Using PBEsol in VASP, we look for the biaxial strain in the (001) plane that brings the minimum direct gap of Cs2Pb2Br3Cl3 (P-4m2) to 1.474 eV, within 0.010 eV. Only the settings -1, 0, +1 and +2 % are available for runs.

We start at 0 %, which gives 1.605 eV.

The value is too high, but one run alone does not tell us which way to move. A second run at +2 % gives 1.683 eV.

The last step went the wrong way, so the next run is at −1 %, on the other side. It gives 1.481 eV.

That is close enough to the target of 1.474 eV, and the search stops after three runs.